For TaNbP2 (Imm2), the task is to find the biaxial strain in the (100) plane at which the density comes to 8.677 g/cm³, give or take 0.010 g/cm³. The runs were done with PET-OMat-S+D3(BJ) in UPET. One thing to be aware of is that the setting cannot be varied freely. Runs are possible at 0, +1, +2 and +3 % and at no other values.

Starting at 0 %, the value is 8.968 g/cm³. The current result is too high, and stretching a crystal usually lowers its density. Putting those two together, the next setting to try was +2 %. It gave 8.777 g/cm³.

The last two points, joined by a straight line, hit the target at about +3.0 %. The nearest setting to that is +3 %, which comes out at 8.684 g/cm³. This is close enough to the target of 8.677 g/cm³, and the search ends after three runs.